Target: a lattice parameter a of 3.69 Å, within 0.08 Å, among 12 crystals with the cubic perovskite structure. Each candidate is calculated in turn using rSCAN in VASP 6.6.1. The mean atomic mass of each candidate is already known and is listed below.

```
candidate,mean atomic mass (u)
SrHfO3,62.82
SrNbO3,45.70
LaAlO3,42.78
RbCdBr3,87.52
LaAgO3,58.96
CaSnO3,41.36
BaSnO3,60.81
CsSnBr3,98.27
HfPbO3,86.74
TlPbI3,158.46
YAlO3,32.78
SrSnO3,50.87
```

The choice is guided by earlier results for crystals with the cubic perovskite structure: where the mean atomic mass is higher, the lattice parameter a is mostly larger too. A first calculation, for HfPbO3, gives 4.11 Å. The last result is too high, so a crystal with a lower mean atomic mass comes next: BaSnO3, at 60.81 u. It gives 4.14 Å. Against the rule of thumb, BaSnO3 lands further from the target. The mean atomic mass alone does not decide the outcome, and the search goes on. As the value is above the target, LaAlO3 is chosen next for its lower mean atomic mass of 42.78 u. It yields 3.78 Å. A linear estimate from the last two results places the target near a mean atomic mass of 38.27 u. The closest remaining candidate is CaSnO3, at 41.36 u, which gives 4.02 Å. CaSnO3 runs against the expected trend and moves away from the target. Other factors besides the mean atomic mass play a part. The search continues. As the value is above the target, YAlO3 is chosen next for its lower mean atomic mass of 32.78 u. It yields 3.67 Å. This crystal is the one sought, and the search ends.